Which of 11 films that contain aluminium has a work function of 4.47 eV, within 0.03 eV? I calculated the work function with PBEsol in GPAW, one candidate at a time. Earlier calculations give the mean nearest-neighbour distance of all candidates, as listed below.

```
candidate,crystal structure,film,mean nearest-neighbour distance (Å)
AlFeCoNi(110),P4mm,8.1 Å,2.39
BaAl4(100),I4/mmm,9.1 Å,2.84
Al2SbP(11-20),R3m,6.2 Å,2.43
AlInTeC(11-20),R3m,5.4 Å,2.22
Ti2Al3Pt3(111),–,"9 Å, Pt at the surface",2.63
Al2Ga(001),C2/c,11.5 Å,2.85
AlFe2B2(100),Cmmm,5.8 Å,1.97
Al5Ga2Cu7(11-20),–,"10 Å, Ga at the surface",2.48
Al2CoNi(110),P4/mmm,4.0 Å,2.46
AlWAs(110),I4mm,9.3 Å,2.59
Al5Cu3Ag2(010),C2/m,8.3 Å,2.51
```

I relied on a trend seen in earlier results for films that contain aluminium: where the mean nearest-neighbour distance is larger, the work function mostly falls.

The first candidate is AlFeCoNi(110), and its work function comes out as 4.78 eV.

Too high, so I looked for a larger mean nearest-neighbour distance and took Al5Cu3Ag2(010) (2.51 Å). The result is 4.72 eV.

The result lies above the target, so the next candidate was Ti2Al3Pt3(111), with a larger mean nearest-neighbour distance of 2.63 Å. Its result is 4.46 eV.

So this is the crystal that the search was meant to find, reached after three runs.